Which of 9 crystals that contain magnesium has a minimum direct gap of 2.871 eV, within 0.200 eV? The minimum direct gap is calculated for one candidate at a time with PBE in GPAW. Previous calculations have determined the mean nearest-neighbour distance of each candidate. These values are collected in the table below.

```
candidate           mean nearest-neighbour distance (Å)
MgZr2ZnO6 (R3)                                    2.041
MgHfO3 (R3c)                                      2.056
MgZn5Hg2Te8 (P3m1)                                2.712
MgCd5Se3S3 (P3m1)                                 2.569
Ba2MgWO6 (Fm-3m)                                  2.158
MgCd2SnO4 (P4mm)                                  2.153
Mg3As2 (Pn-3m)                                    2.691
Mg3Si2SnN6 (P31m)                                 1.857
MgHgTeSe (Pmm2)                                   2.699
```

Among crystals that contain magnesium, a larger mean nearest-neighbour distance has mostly gone with a smaller minimum direct gap in earlier results. This trend guides the choice of candidates.

The first crystal to be calculated is MgZr2ZnO6, and the result is 4.278 eV. The result is above the target. The search therefore moves to a crystal with a larger mean nearest-neighbour distance, Ba2MgWO6 (2.158 Å), which gives 2.930 eV. This crystal is the one that was looked for, so the search ends here.